## The mean nearest-neighbour distance of AlGa2As2P (Cm) as a function of biaxial strain in the (001) plane

We searched for the biaxial strain in the (001) plane that brought the mean nearest-neighbour distance of AlGa2As2P (Cm) to 2.4142 Å, to within 0.0020 Å, using GFN1-xTB calculations in tblite. Only a fixed set of settings was available for the simulations: -2, -1, 0, +1 and +2 %.

The initial run was made at 0 % and gave 2.4086 Å.
The value so far was too low. Since stretching a crystal usually moves its atoms apart, the next run used +1 %, which gave 2.4177 Å.
In the end the target of 2.4142 Å was bracketed but not met. The results for the neighbouring settings 0 % and +1 % both fell outside the tolerance, with +1 % nearer at 2.4177 Å. Joining them with a straight line gave an estimate of about +0.6 % for the point where the target would be reached.